At which pressure does the volume per atom of PbO2 (rutile) reach 13.983 Å³, give or take 0.030 Å³? Calculations with LAK in VASP 6.6.1 can answer that. The possible settings are 0, 1.5, 3 and 6 GPa. Runs at other values are not an option.

The search opens at 0 GPa, with a result of 14.585 Å³. Physics gives a clear hint here, since pressure lowers the volume per atom. As the value so far is too high, the next step is 3 GPa, which yields 14.252 Å³. The last two runs, joined by a straight line, reach the target at roughly 5.4 GPa. So the next run is at 6 GPa, the nearest setting available, giving 13.971 Å³. That is within the tolerance, so the search ends here after three runs.